The aim was a density of 7.58 g/cm³ for ZnCd5O6 (P-3m1), with a tolerance of 0.01 g/cm³, reached by varying the biaxial strain in the (0001) plane. All runs were done in the chgnet package at the CHGNet 0.3.0 level. Runs were available for 0, +1.5, +3 and +4.5 %, and only for these.

The run at 0 % came first and yielded 7.68 g/cm³.

The result up to this point was too high, and stretching a crystal usually lowers its density. The search accordingly moved to +1.5 %, where the value was 7.58 g/cm³.

Since this met the target within the tolerance, the search was complete after two runs.